Adjustment of biaxial strain in the (0001) plane to reach the required strain normal to the plane of Co3PtSi3Ge (R3)

For Co3PtSi3Ge (R3), the biaxial strain in the (0001) plane is varied until the strain normal to the plane equals −1.16 % within 0.20 %. Each run is a PET-MAD-S 1.6 calculation in UPET 0.3.1. The accessible settings are limited to -2.4, -1.2, +1.2 and +2.4 %.

The first run, at −1.2 %, gives 1.27 %. Value so far: too high. Known behaviour: a crystal that is stretched in a plane usually gets thinner across it. Next setting: +1.2 %, result −1.21 %. The result meets the target of −1.16 % within tolerance. The search ends after two runs.